Choice of biaxial strain in the (001) plane for a target density of InSb (zinc blende)

Runs with LDA in CP2K 2026.2 determine at which biaxial strain in the (001) plane the density of InSb (zinc blende) comes to 5.741 g/cm³, within 0.010 g/cm³. Runs can be made at -1.5, 0, +1.5 and +3 % and at no other settings.

At 0 %, the first run yields 5.820 g/cm³.

The value so far is too high. Since stretching a crystal usually lowers its density, the next setting is +3 %, which gives 5.676 g/cm³.

By linear estimate from the last two runs, the target lies at about +1.6 %. The run at +1.5 %, the nearest setting available, gives 5.745 g/cm³.

With the target of 5.741 g/cm³ met within tolerance, no further run is needed. The search took three runs.

All runs so far, in chronological order:

```
strain (%)	density (g/cm³)
0	5.820
3	5.676
1.5	5.745
```